The task is to find, among 15 crystals that contain oxygen, one whose effective electron mass equals 0.12 mₑ within 0.02 mₑ. Each candidate is calculated in turn with CP2K 2026.2 at the LDA level. Structural relaxation was carried out in advance with PBE.

For each candidate, the minimum direct gap from earlier calculations is given in the table below.

```
candidate     structure  minimum direct gap (eV)
ScAlIn2O6            Cm                     2.07
Zr3Ti2Pb5O15        R3m                     2.61
AlInO3              R32                     2.46
MgZn4O5             R3m                     0.80
MgZn2CdO4          P3m1                     0.31
MgZn3CdO5           R3m                     0.39
GaPO4            P3_121                     4.27
MgZn4O5           I-4m2                     0.89
TiSnPb2O6          Amm2                     1.87
ZnCdSn2O4            Pm                     0.78
Ca2ZnCdO4            Pm                     1.47
YAlO3               R32                     4.07
LaYZnO4            I4mm                     2.72
LaAl2BiO6         I-42m                     2.26
AlIn3O6              R3                     1.51
```

In earlier results for crystals that contain oxygen, the minimum direct gap and the effective electron mass mostly rise together: a larger minimum direct gap is accompanied by a larger effective electron mass. The choice of candidates follows this trend.

1. Starting with ScAlIn2O6, the result is 0.29 mₑ.
2. The value exceeds the target. Next, MgZn4O5 (I-4m2) is chosen for its smaller minimum direct gap (0.89 eV), and 0.17 mₑ is obtained.
3. A straight line through the last two results puts the target at a minimum direct gap of about 0.40 eV. Of the candidates left, MgZn3CdO5 comes nearest, at 0.39 eV. It gives 0.12 mₑ.

This is the crystal that was sought, and the search ends after three runs.